To identify a crystal with a mean nearest-neighbour distance of 2.81 Å (tolerance 0.05 Å) among 9 crystals that contain thallium, PBEsol calculations were run in VASP for one candidate at a time. The following table gives the mean atomic mass of each candidate, which was available beforehand.

| candidate | mean atomic mass (u) |
|---|---|
| ScTlCu2O4 (P-6m2) | 55.05 |
| Y2TlP3 (P-6m2) | 79.19 |
| TlTcO4 (I4_1/a) | 60.90 |
| Ga3In2TlSb6 (Pmm2) | 114.48 |
| YGaTl (P-62m) | 121.00 |
| VTlGeC (R3m) | 84.99 |
| Li2TlCuS2 (P-6m2) | 57.65 |
| CsTlBr3 (Fm-3m) | 115.40 |
| Tl4PbI6 (Pbam) | 162.37 |

Among crystals that contain thallium, earlier results showed that the mean nearest-neighbour distance was mostly larger where the mean atomic mass was higher, and candidates were chosen accordingly.

A first calculation for TlTcO4 yielded a mean nearest-neighbour distance of 1.90 Å.

Since the value fell short of the target, the next candidate had a higher mean atomic mass. This was YGaTl (121.00 u), which gave 2.85 Å.

This crystal was therefore the one sought, and the search ended.